This brief records a search for the share of Sc replaced by Al that brings the longitudinal speed of sound of ScN (rock salt) to 9.941 km/s, to within 0.080 km/s, using PBEsol as implemented in Quantum ESPRESSO. The admissible settings are limited to 0, 25, 50, 75 and 100 %.

At 50 %, the initial calculation yields 10.522 km/s. This is too high. As a single run does not show which direction to take, a second run is made at 0 %. It gives 9.990 km/s. The value is sufficiently close to the target of 9.941 km/s, and the search is complete after two runs.